# Dependence of the minimum direct gap of K5AuI2O2 (Pbam) on the pressure

To determine the pressure at which K5AuI2O2 (Pbam) attains a minimum direct gap of 2.542 eV, within 0.020 eV, a series of WC calculations was carried out in SIESTA. Only the settings 0, 1, 2 and 4 GPa can be examined, as the runs are restricted to these values.

A first run at 0 GPa produces 2.092 eV. With the first run placed at one end of the range of settings and its result too low, the remaining candidates all lay on one side, and the following run, at 1 GPa, gave 2.235 eV. According to a linear estimate from the last two runs, the target lies near 3.1 GPa. At 4 GPa, the nearest setting available, the calculation yields 2.548 eV. That result falls within the tolerance, which brought the search to an end.